## The ionisation energy of films that contain nitrogen: a targeted screening

Which of 14 films that contain nitrogen has an ionisation energy of 6.986 eV, within 0.100 eV? We calculate the ionisation energy one candidate at a time with LAK in VASP. The crystal structures used here had been relaxed beforehand with a different method, PBEsol.

For each candidate, the band gap has already been calculated, and these values are collected in the following table.

| candidate | crystal structure | film | band gap (eV) |
|---|---|---|---|
| Sc2GaN3(10-10) | P-3m1 | 10.8 Å | 1.350 |
| Si2N2O(110) | – | 9 Å, N at the surface | 4.305 |
| Al2PN(11-20) | P3m1 | 3.5 Å | 3.051 |
| NaNO2(100) | Imm2 | 8.9 Å | 2.726 |
| InAlN2(11-20) | R3m | 6.6 Å | 1.414 |
| Sc2AlN3(001) | Immm | 18.3 Å | 1.122 |
| AlGaPN(11-20) | P3m1 | 7.0 Å | 1.723 |
| ScInN2(110) | P4/mmm | 9.1 Å | 0.639 |
| ScIn2N3(110) | – | 11 Å, Sc at the surface | 0.956 |
| GaIn2N3(110) | – | 11 Å, Ga at the surface | 0.689 |
| ZnGeN2(010) | Pna2_1 | 9.6 Å | 2.144 |
| BN(110) | zinc blende | 8.9 Å | 3.186 |
| AlIn2N3(110) | – | 11 Å, Al at the surface | 0.764 |
| ScAlInN3(010) | Imm2 | 8.9 Å | 2.090 |

Previous results for films that contain nitrogen suggest that their ionisation energy mostly rises with the band gap, being higher where the band gap is larger. This relation guided which candidates were tried.

The first calculation, for NaNO2(100), yields 5.774 eV. Since the result lies below the target, we turn to a crystal with a larger band gap, namely Si2N2O(110) (4.305 eV), which yields 6.978 eV. After two runs, Si2N2O(110) gives 6.978 eV, which meets the target of 6.986 eV.